The biaxial strain in the (0001) plane that gives ScAlO3 (R3c) a chosen volume per atom

At which biaxial strain in the (0001) plane does ScAlO3 (R3c) have a volume per atom of 9.6 Å³, to within 0.1 Å³? We address this with PBEsol calculations in VASP. Runs were possible only at the settings -1.5, 0, +1.5 and +3 %.

Run one is at 0 %, with a result of 9.8 Å³. The result so far is too high. It is known that stretching a crystal usually gives it more volume. The next run therefore uses -1.5 %. It gives 9.6 Å³. This is close enough to the target value of 9.6 Å³. The search therefore ends.